At which biaxial strain in the (010) plane does the density of SrNb2C2 (P2/m) come to 5.50 g/cm³, to within 0.01 g/cm³? We answer this question with BLYP calculations in SIESTA. Only the settings -2, -1, 0, +1 and +2 % may be used for runs. Intermediate values are not accessible.

At 0 %, the initial run gives 5.35 g/cm³.

As the value found so far is too low and stretching a crystal usually lowers its density, the search continues with -1 %. The result at this setting is 5.42 g/cm³.

From a linear estimate based on the last two runs, the target should be reached at about -2.1 %. The run at -2 %, the nearest possible setting, gives 5.50 g/cm³.

This agrees with the target within the tolerance, and the search concludes.